### Finding the biaxial strain in the (100) plane that gives Ba3ZrTi2O9 (Amm2) a chosen band gap

Calculations with WC in SIESTA 5.4.2 are used to find out at which biaxial strain in the (100) plane the band gap of Ba3ZrTi2O9 (Amm2) equals 2.760 eV, within 0.010 eV. The atomic positions and cell shapes come from an earlier relaxation with PBE. Only the following settings are available for runs: 0, +1, +2 and +3 %.

The run at 0 % comes first and gives 2.596 eV. An initial calculation at the limit of the range gave a value below the target. Only settings in one direction are therefore left, and +1 % follows with 2.678 eV. Drawing a straight line through the last two results, we expect the target near +2.0 %. We run at +2 %, the closest setting available, and obtain 2.764 eV. We have reached the target of 2.760 eV within the tolerance, which ends the search.